# Screening of crystals of space group R-3 by elastic constant C12

The elastic constant C12 was to come to 162.3 GPa, within 5.0 GPa, for one of 14 crystals of space group R-3. The candidates were calculated singly with SevenNet-l3i5 in SevenNet. The candidates, with their formation energy from earlier calculations, were as follows.

| candidate | formation energy (eV/atom) |
|---|---|
| ScAl3O6 | −3.0373 |
| Al3GaSe6 | −0.6774 |
| Li2TaNbSe6 | −0.7761 |
| Lu4Ti3O12 | −3.3501 |
| Sr2LaTaO6 | −3.0972 |
| CaSc2SnO6 | −2.8101 |
| La2AlBiO6 | −2.6895 |
| ZnIn2SnO6 | −1.4745 |
| La2MgSiO6 | −3.1338 |
| Al3GaS6 | −0.8959 |
| Ti2SnPbO6 | −2.1411 |
| Na2Ca6BiSbO12 | −2.2596 |
| Al3GaO6 | −2.6465 |
| La2HgSnO6 | −2.2081 |

Previous results for crystals of space group R-3 indicated that the elastic constant C12 mostly fell as the formation energy rose, those with a higher formation energy having a lower elastic constant C12. The search followed this.

The search began with Al3GaS6, which gave 54.8 GPa. Being too low, the result pointed to a lower formation energy. ScAl3O6 (−3.0373 eV/atom) was calculated next and gave 127.2 GPa. Too low, so the search moved to a lower formation energy, choosing Lu4Ti3O12 at −3.3501 eV/atom. It gave 164.4 GPa. This crystal met the target within the tolerance, so the search ended here.